At what strain along [110] under uniaxial stress does the maximum zone-centre phonon frequency without LO shift of HfSiO4 (F-43m) reach 1070 cm⁻¹, within 1 cm⁻¹? Calculations with PBEsol in the unnamed code answer the question. The calculations could be run only at -2.4, -1.2, 0, +1.2 and +2.4 %.

At 0 %, the first calculation yields 1062 cm⁻¹. The result lies below the target. A second run, at +2.4 %, is needed to find the direction. It yields 1056 cm⁻¹. Following a straight line through the last two points leads to about -3.2 %. The nearest setting on offer is -2.4 %, and it yields 1070 cm⁻¹. It lies within the tolerance of the target. No further run is needed.